The question here is which biaxial strain in the (001) plane gives Fe4CoNi2Pd (Amm2) a net spin moment per atom of 1.719 μB, within 0.004 μB. I calculated it with PBEsol in VASP. Runs are possible at 0, +1.5, +3 and +4.5 % and at no other settings.

First run: 0 %, result 1.698 μB. Since the starting setting was already an extreme one and the result was too low, I could only move in one direction. The next run, with +1.5 %, gives 1.720 μB. That is within the tolerance, so the search ends here.